Tuning the uniaxial stress of Mg2SiGeN4 (Pc) by strain along [100] under uniaxial stress

At which strain along [100] under uniaxial stress does the uniaxial stress of Mg2SiGeN4 (Pc) reach -4.109 GPa, within 0.400 GPa? Calculations with PET-MAD-S 1.6+D3(BJ) in UPET answer this. Runs are available only at -1.6, -0.8, +0.8 and +1.6 %.

The run at -0.8 % comes first and gives -2.139 GPa.

So far the value was too high. The next setting, -1.6 %, lies on the side indicated by the fact that more stretching needs more tensile stress. Its result was -4.161 GPa. This is within the tolerance. The search ends after two runs.